### Searching crystals of three elements for a wanted volume per atom

Here is how I searched 9 crystals of three elements for a volume per atom of 13.03 Å³, within 0.20 Å³. The runs used rigid-ion Morse in LAMMPS 22 Jul 2025, one candidate at a time. The table lists the mean atomic mass of each candidate. These values were known beforehand.

<table>
<tr><th>candidate</th><th>mean atomic mass (u)</th></tr>
<tr><td>BaMg2O3 (Immm)</td><td>38.99</td></tr>
<tr><td>SrCaO2 (P-3m1)</td><td>39.92</td></tr>
<tr><td>MgTiO3 (R-3c)</td><td>24.03</td></tr>
<tr><td>ZrTiO4 (I4_1md)</td><td>33.85</td></tr>
<tr><td>MgSiO3 (Cm)</td><td>20.08</td></tr>
<tr><td>SiGeO4 (R-3m)</td><td>27.45</td></tr>
<tr><td>CaZn3O4 (R3m)</td><td>37.53</td></tr>
<tr><td>MgSiO3 (R32)</td><td>20.08</td></tr>
<tr><td>Li8SiO6 (P6_3cm)</td><td>11.97</td></tr>
</table>

Earlier results for crystals of three elements show that those with a higher mean atomic mass mostly have a larger volume per atom. I used that to pick the next candidate.

The first run was for ZrTiO4. It gave a volume per atom of 11.70 Å³. That falls short. A crystal with a higher mean atomic mass should help, so I ran CaZn3O4, whose mean atomic mass is 37.53 u. It gave 13.16 Å³. This one fits, so I stopped here.